## Tuning the density of LiAlSn2O6 (R3) through the biaxial strain in the (0001) plane

The aim of this part of the work was to locate the biaxial strain in the (0001) plane for which the density of LiAlSn2O6 (R3) equals 5.56 g/cm³ within a tolerance of 0.01 g/cm³. The calculations were carried out with PBEsol in SIESTA 5.4.2. Since runs are possible only at -1.2, 0, +1.2 and +2.4 %, the answer is restricted to these values.

Starting at 0 %, we obtain 5.65 g/cm³. It is known that stretching a crystal usually lowers its density. As the current result was too high, this pointed to +2.4 % as the next setting, and the run there gave 5.47 g/cm³. Drawing a straight line through the last two points suggests that the target is reached at roughly +1.2 %. At the nearest available setting, +1.2 %, the calculation yields 5.56 g/cm³. The result is thus within the tolerance, and the search concluded after three runs in total.

A complete record of the runs discussed above is given in the table that follows, in the order of their execution.

| strain (%) | density (g/cm³) |
|---|---|
| 0 | 5.65 |
| 2.4 | 5.47 |
| 1.2 | 5.56 |